Step by step: reaching a chosen maximum zone-centre phonon frequency without LO shift in NbN (NiAs type) by changing the biaxial strain in the (11-20) plane

Using HSE06 in the unnamed code, we calculate the maximum zone-centre phonon frequency without LO shift of NbN (NiAs type) at several settings of the biaxial strain in the (11-20) plane, looking for the one that gives 684.4 cm⁻¹ within 1.0 cm⁻¹. Runs are available at -0.5, 0, +0.5 and +1 % and at no other settings.

To begin, we try 0 %. The result is 693.2 cm⁻¹.

We are above the target, so we need a second point to see the trend. At +0.5 % we get 684.8 cm⁻¹.

This is within the tolerance of the target, so the search ends here after two runs.